Calculations with PBEsol, run in the unnamed code, are used here to find the strain along [010] under uniaxial stress that brings the static permittivity of MgGeO3 (Cmcm) to 21.87 within 0.20. Runs are possible at 0, +0.75, +1.5 and +2.25 %, and at no other settings.

To begin with, a calculation at 0 % yields 20.66. A shortfall at the very edge of the range tells us where not to look. The search therefore continues on the one remaining side with +1.5 %, which returns 22.24. One result at 0 % is on one side of the target, one at +1.5 % on the other. A run at +0.75 % in between gives 21.37. Here the search comes up empty. Results for the neighbouring settings +0.75 % and +1.5 % enclose the target of 21.87, but both miss the tolerance. Closest is +1.5 %, at 22.24, and a straight line between the two results meets the target near +1.18 %.